Among 13 crystals of four elements, one with a longitudinal speed of sound of 6.651 km/s is wanted. Results within 0.100 km/s count as a match. The longitudinal speed of sound comes from MACE-MPA-0 calculations in MACE, done for one candidate after another. The mean atomic mass is already known for every candidate. It is listed in the table below.

```
candidate	mean atomic mass (u)
Ti4V4CN7 (Amm2)	31.58
Fe3NiCuPt (Pm)	80.81
ZrHf2CN2 (I4/mmm)	81.37
CdBiS2I (C2/m)	102.48
VCo2NiSi2 (P2_1/m)	47.28
Ti3Ta2CuRu4 (P4mm)	97.33
Al9CuAgIr (P4mm)	50.54
Mg2GaIn3O8 (R-3m)	42.20
Co3Pd3Si2Ge (Pm)	69.43
ZnSn2PbO6 (R3)	60.60
ScHfTaO6 (P4_2nm)	55.60
MgHg3S2O2 (P3m1)	90.27
ZrW3Si4Ge (Cm)	91.97
```

Earlier results for crystals of four elements show a trend. Those with a higher mean atomic mass mostly have a lower longitudinal speed of sound. We use this to guide the choice.

The search begins with ZrW3Si4Ge. Its longitudinal speed of sound is 5.444 km/s. The result falls short of the target. The next crystal needs a lower mean atomic mass. Fe3NiCuPt fits this with 80.81 u. Its result is 4.885 km/s. The result for Fe3NiCuPt moved away from the target, against the rule of thumb. So the mean atomic mass is not all that counts. The search continues. Since the value is too low, the search moves to a lower mean atomic mass. The next candidate is ScHfTaO6, with 55.60 u. It gives 6.658 km/s. The target of 6.651 km/s is met within the tolerance. The search over crystals took three runs.